A crystal of the required volume per atom among crystals that contain lanthanum

We searched among 11 crystals that contain lanthanum for one with a volume per atom of 23.9 Å³, within 0.5 Å³, calculating the volume per atom of one candidate at a time with HSE06 in the unnamed code.

We already had the mean atomic mass for all candidates, as shown in the table.

\begin{tabular}{lr}
\hline
candidate & mean atomic mass (u) \\
\hline
La2MnNiO6 (R-3) & 48.74 \\
La2NiO4 (I4/mmm) & 57.22 \\
La2BiO2 (I4/mmm) & 103.76 \\
La2NiSe4 (I4/mmm) & 93.20 \\
La2NiS4 (I4/mmm) & 66.39 \\
LaBiTeO2 (I4mm) & 101.50 \\
LaTaO4 (Cmc2\_1) & 63.98 \\
LaAlGe (P-6m2) & 79.51 \\
LaAs2 (P2\_1/c) & 96.25 \\
La2CuAu (P4/mmm) & 134.58 \\
LaAlGa (P-6m2) & 78.54 \\
\hline
\end{tabular}

For crystals that contain lanthanum, earlier results indicated that a higher mean atomic mass mostly went with a larger volume per atom. We used this to choose among the candidates. A first run was made for LaAs2, giving 25.1 Å³. Since the last result was too high, a candidate with a lower mean atomic mass was taken. For LaAlGe (79.51 u), 23.4 Å³ was obtained. This crystal fell within the tolerance, so the search was complete after two runs.